**Matching a wanted minimum direct gap within crystals of space group P4/nmm**

We have 9 crystals of space group P4/nmm and want one whose minimum direct gap is 0.922 eV, give or take 0.100 eV. The minimum direct gap is calculated with PBEsol in CP2K, one candidate at a time. The crystal structures were relaxed beforehand with r2SCAN.

Here is the mean atomic mass of each candidate, which we already know:

| candidate | mean atomic mass (u) |
|---|---|
| KLaGeO4 | 45 |
| BaMnSbF | 83 |
| BaCdAsF | 86 |
| KLaTiO4 | 41 |
| KSrZrNbO6 | 41 |
| BaCdSbF | 98 |
| BaClF | 64 |
| KLaHfO4 | 60 |
| LaCuSeO | 74 |

In earlier results for crystals of space group P4/nmm, those with a higher mean atomic mass have tended to show a smaller minimum direct gap, and we use that to choose the next candidate.

1. Our first calculation, for KLaHfO4, gives 3.642 eV.
2. That is too high, so we moved to a crystal with a higher mean atomic mass: BaCdSbF, at 98 u. It gives 0.172 eV.
3. From the last two points, a straight line suggests a mean atomic mass of about 90 u. We picked BaCdAsF, the closest remaining candidate at 86 u, and got 0.965 eV.

With that, we have found the crystal we wanted, and no further candidates need checking.